Among 12 zinc-doped crystals, I looked for one with a maximum gap near the Fermi level of 0.925 eV to within 0.100 eV. The calculations were done with PBEsol in Quantum ESPRESSO, one candidate at a time.

For reference, these are the changes in volume per atom of the candidates, known from earlier calculations:

```
candidate   crystal structure                      defect  change in volume (%)
Sc3InN4                  R-3m  Zn-doped, cell of 32 atoms                -1.202
AlBPN                    P3m1  Zn-doped, cell of 36 atoms                 2.478
YCuO2                    R-3m  Zn-doped, cell of 28 atoms                 0.429
BN                   wurtzite  Zn-doped, cell of 36 atoms                 4.381
CaCd2P2                 P-3m1  Zn-doped, cell of 30 atoms                -1.166
GaInN2                    R3m  Zn-doped, cell of 28 atoms                -2.132
NaAgH2O2             P2_12_12  Zn-doped, cell of 36 atoms                -3.732
SrMnSbF                P4/nmm  Zn-doped, cell of 32 atoms                 0.307
AlInAs2                 P-4m2  Zn-doped, cell of 32 atoms                -1.532
AlGa2As2P               I-4m2  Zn-doped, cell of 30 atoms                -0.284
Ga4In2As5P               Pmm2  Zn-doped, cell of 24 atoms                -0.372
Li2TaNbO6                  R3  Zn-doped, cell of 40 atoms                 0.983
```

In earlier results for zinc-doped crystals, the ones with a larger change in volume per atom were mostly also the ones with a larger maximum gap near the Fermi level, and that guided the order of the search.

The first candidate was Zn-doped YCuO2, with a maximum gap near the Fermi level of 1.701 eV. That is too high, so the next candidate has a smaller change in volume per atom: Zn-doped CaCd2P2, with -1.166 %. It gave 0.859 eV. Since that is close enough to 0.925 eV, this crystal is the one the search was meant to find, and the search ends after two runs.